For Ge (diamond), the strain along [110] under uniaxial stress giving a volume per atom of 23.66 Å³ within 0.03 Å³ is located with PBE calculations in CP2K 2026.2. Results can be obtained at -3.6, -2.4, -1.2 and 0 % and at no intermediate or additional settings.

At 0 %, a value of 24.19 Å³ is obtained. It is known that stretching a crystal usually gives it more volume. With the current value too high, −2.4 % was therefore chosen next, and 23.83 Å³ was obtained. A linear estimate from the last two runs puts the target near −3.5 %. At −3.6 %, the closest setting available, 23.65 Å³ is obtained. The target of 23.66 Å³ is thus met within the tolerance, and the search is concluded after three runs.